**How to search crystals that contain yttrium for a target effective electron mass**

Which of these 10 crystals that contain yttrium has an effective electron mass of 1.095 mₑ, to within 0.040 mₑ? To find out, we calculate the effective electron mass for one candidate at a time, using LDA in CP2K. The following table gives one value per candidate: its band gap, as found in earlier calculations.

<table>
<tr><th>candidate</th><th>structure</th><th>band gap (eV)</th></tr>
<tr><td>Y3InSe3S3</td><td>R3m</td><td>1.29</td></tr>
<tr><td>YInO3</td><td>R3c</td><td>2.68</td></tr>
<tr><td>Y3GaN4</td><td>P-43m</td><td>0.36</td></tr>
<tr><td>YGaN2</td><td>P-4m2</td><td>0.43</td></tr>
<tr><td>YAlGa2P4</td><td>Pm</td><td>0.81</td></tr>
<tr><td>YAl3In2N6</td><td>Cm</td><td>1.63</td></tr>
<tr><td>Y2SnPbO6</td><td>R-3</td><td>3.06</td></tr>
<tr><td>Y2Sc2AlInN6</td><td>P2/m</td><td>0.65</td></tr>
<tr><td>KYTe2</td><td>R-3m</td><td>0.99</td></tr>
<tr><td>Y2VAsO8</td><td>I-4m2</td><td>3.41</td></tr>
</table>

Earlier calculations on crystals that contain yttrium show a trend that guides our choice: crystals of this kind with a larger band gap mostly have a larger effective electron mass.

1. We begin the search with YInO3. The result is 0.385 mₑ.
2. Since the value is too low, a crystal with a larger band gap is chosen next. This is Y2VAsO8, with 3.41 eV, and it gives 1.976 mₑ.
3. A linear estimate from the last two results suggests a band gap of about 3.01 eV. Among the crystals still left, Y2SnPbO6 is nearest, at 3.06 eV. Its result is 1.112 mₑ.

That is within the tolerance, which means we have found the crystal we wanted.